The task is to find, among 14 crystals that contain titanium, one with a density of states near the Fermi level of 0.35 states/eV per atom ± 0.01 states/eV per atom. Candidates are calculated one after another with revTPSS in VASP. Earlier calculations give the mean nearest-neighbour distance for every candidate, as the following table shows.

| candidate | structure | mean nearest-neighbour distance (Å) |
|---|---|---|
| HfTiC2 | P4/mmm | 2.24 |
| TiNbCrN3 | P3m1 | 2.10 |
| Ti2VC3 | P-3m1 | 2.12 |
| LiTiTe2 | P-3m1 | 2.82 |
| TiAl3 | Cu3Au type | 2.79 |
| LiTiSe2 | P-3m1 | 2.61 |
| ZrTiSiGe | Pmmm | 2.71 |
| HfTiMo2CN3 | P3m1 | 2.18 |
| Ti2VWSi4 | Pmmm | 2.51 |
| Ti2WSi2 | P4/mbm | 2.46 |
| TiNbCN | R3m | 2.16 |
| Ti2TaVSi4 | Pmmm | 2.54 |
| TiAlWMo | F-43m | 2.72 |
| HfTiCN | P3m1 | 2.20 |

Among crystals that contain titanium, a larger mean nearest-neighbour distance has mostly gone together with a higher density of states near the Fermi level in earlier results. The search uses this as a guide.

1. Starting with TiAlWMo, the calculated density of states near the Fermi level is 1.02 states/eV per atom.
2. The value is too high, so the search turns to a smaller mean nearest-neighbour distance: TiNbCrN3, at 2.10 Å, gives 0.35 states/eV per atom.

That is within the tolerance, so this is the crystal the search was meant to find.